Progress on screening crystals that contain nickel by mean nearest-neighbour distance

Which of these 12 crystals that contain nickel has a mean nearest-neighbour distance of 2.361 Å, within 0.010 Å? We calculate the mean nearest-neighbour distance one candidate at a time with vdW-DF-cx in SIESTA 5.4.2. Each candidate's mean atomic mass is known in advance, and the list is below.

```
candidate	structure	mean atomic mass (u)
CoNiPdPt	Pmmm	104.8
Co2NiPdGe4	Pm	71.7
Al3Ni2Cu3	C2/m	48.6
YNi2Ge2	I4/mmm	70.3
NiIrGe2	P2_1/m	99.0
CoNiSi4	R-3m	38.3
NiPtGe2	Pmc2_1	99.8
NiSi2	fluorite	38.3
NiCl2	R-3m	43.2
HfNiGe	half-Heusler	103.3
NiCu6Pt	P4/mmm	79.4
Co2NiSn6	P-3m1	98.8
```

We lean on earlier results for crystals that contain nickel, in which a higher mean atomic mass mostly goes together with a larger mean nearest-neighbour distance. Our first calculation, for Co2NiSn6, gives 2.661 Å. The value is too high, so we went for NiSi2, which has a lower mean atomic mass of 38.3 u. It gives 2.355 Å. With that, we have found the crystal we wanted, and no further candidates need checking.